At which strain along [11-20] under uniaxial stress does the transverse strain of LaGdSO2 (P3m1) reach 0.5 %, within 0.1 %? Calculations with MACE-MPA-0 in MACE can answer this. Runs were possible at a fixed set of settings only. These were -3, -1.5, +1.5 and +3 %.

We start at +3 %. The result is -0.9 %.

The search tries +1.5 % next and gets -0.4 %. The reason for this choice is simple. The value was too low, and a crystal that is stretched in one direction usually shrinks across it.

A linear estimate from the last two results points to about -1.2 %. We run the closest setting, -1.5 %, and get 0.5 %.

The target is reached, and the search ends after three runs.